Locating the share of Pt replaced by Cu at which Pt (fcc) attains a given bulk modulus

We sought the share of Pt replaced by Cu at which the bulk modulus of Pt (fcc) reaches 260.2 GPa to within 6.0 GPa, using PBEsol calculations in VASP. Runs are available at 0, 25, 50, 75 and 100 % and at no other settings.

At 0 %, the initial run gave a value of 290.5 GPa.

An extreme setting was used for the first run, and its value exceeded the target. The remaining candidates therefore all lay to one side of it. Moving to 50 % gave 226.0 GPa.

A straight line through the last two points reaches the target at about 23 %. The nearest available setting is 25 %, which gave 261.1 GPa.

The result is within the tolerance, and no further runs were needed. In total the search took three runs.